Screening crystals of space group Pmn2_1 for a target volume per atom

Among 13 crystals of space group Pmn2_1, we want one with a volume per atom of 12.14 Å³, accepting a deviation of up to 0.30 Å³. The candidates are run one by one with optB88-vdW in SIESTA.

To guide the choice, the table gives the mean atomic mass of every candidate, which we already have.

| candidate | mean atomic mass (u) |
|---|---|
| NiPdSi2 | 55.32 |
| TiNiSiGe | 51.82 |
| CoNiSi2 | 43.45 |
| Ni2SiGe | 54.53 |
| NiPtGe | 108.80 |
| ScNbSi2 | 48.51 |
| PdPtGe2 | 111.69 |
| TiNiGePb | 96.60 |
| ZnBeO2 | 26.60 |
| NiIrSi2 | 76.77 |
| NiPtGe2 | 99.76 |
| TiSnSe4 | 80.41 |
| NiPtSi2 | 77.49 |

Among crystals of space group Pmn2_1, a higher mean atomic mass has mostly gone together with a larger volume per atom in earlier results. That trend helps decide which candidate to try next.

1. A first run for NiPdSi2 yields 14.03 Å³.
2. Too high. We therefore moved to a lower mean atomic mass and took CoNiSi2, with 43.45 u. It yields 12.21 Å³.

The target is reached by CoNiSi2, at 12.21 Å³. In total the search took two runs.